Suppose we need the uniaxial stress of InH2F (P4/mmm) to be -1.58 GPa, within 0.30 GPa. We find the strain along [001] under uniaxial stress that achieves this by calculating with PET-OMat-S in UPET at one setting after another. Only a fixed set of settings is available for the runs, namely -1.5, -0.75, +0.75 and +1.5 %.

At +0.75 %, the starting point, the calculation yields 1.57 GPa. The result so far is too high. Since more stretching needs more tensile stress, the next setting should lie on the side that corrects this, so we ran -1.5 %, which gave -3.41 GPa. Assuming the result changes linearly through the last two runs, the target lies at about -0.67 %. Using the nearest possible setting, -0.75 %, we obtain -1.63 GPa. That is close enough to the target of -1.58 GPa, and no further runs were needed. In total the search took three runs.